# Finding a crystal with a wanted substitution energy among bismuth-doped crystals

Using PET-OMAD-S in UPET 0.3.1, I calculated the substitution energy for one candidate at a time, to find which of 10 bismuth-doped crystals reaches 2.81 eV within 0.10 eV. For each candidate, the change in volume per atom has been calculated previously and is given in the following table.

\begin{tabular}{lrrr}
\hline
candidate & crystal structure & defect & change in volume (\%) \\
\hline
SnPb3Te4 & R3m & Bi-doped, cell of 32 atoms & 0.225 \\
MgSc2Se4 & I4\_1/amd & Bi-doped, cell of 28 atoms & 2.753 \\
Zr2Hf2CN3 & R3m & Bi-doped, cell of 32 atoms & 2.376 \\
WSiC2 & P6\_3mc & Bi-doped, cell of 32 atoms & 4.101 \\
Si4GeSn3 & P-43m & Bi-doped, cell of 32 atoms & 2.436 \\
SiGe2 & I-4m2 & Bi-doped, cell of 30 atoms & 2.601 \\
ZrSiC2 & P3m1 & Bi-doped, cell of 36 atoms & 3.067 \\
ScTaPb2O6 & Amm2 & Bi-doped, cell of 30 atoms & -0.583 \\
PbTe & NiAs type & Bi-doped, cell of 32 atoms & -0.093 \\
Mg3Ag2Te4 & P-43m & Bi-doped, cell of 36 atoms & 0.319 \\
\hline
\end{tabular}

Earlier results for bismuth-doped crystals show that those with a larger change in volume per atom mostly have a higher substitution energy. I used this to guide the choice of candidates. Starting with Bi-doped SiGe2, I obtained a substitution energy of 1.17 eV. That is too low, so I took a crystal with a larger change in volume per atom next: Bi-doped WSiC2, with a change in volume per atom of 4.101 %. It gave 4.10 eV. Joining the last two results by a straight line suggests a change in volume per atom of about 3.441 %. I took Bi-doped ZrSiC2 (3.067 %), the nearest of those left, and obtained 2.73 eV. The search can stop here, as this crystal matches the target value, 2.81 eV.